I want the density of BaHf2PbO6 (P4/mmm) to come to 9.35 g/cm³, within 0.02 g/cm³, and I search for the biaxial strain in the (001) plane that achieves this with r2SCAN+SOC calculations in the unnamed plane-wave code. I can only run the calculations at -2.4, -1.6, -0.8 and 0 %, so the answer must be picked from these settings.

At −2.4 %, the first result is 9.57 g/cm³. With the value too high, I look at what we know: stretching a crystal usually lowers its density. This points me to −1.6 %, and that run gives 9.46 g/cm³. The linear estimate from the last two runs is about −0.80 %. I use −0.8 %, the nearest available setting, which gives 9.35 g/cm³. Close enough: the search finishes here, after three runs in total.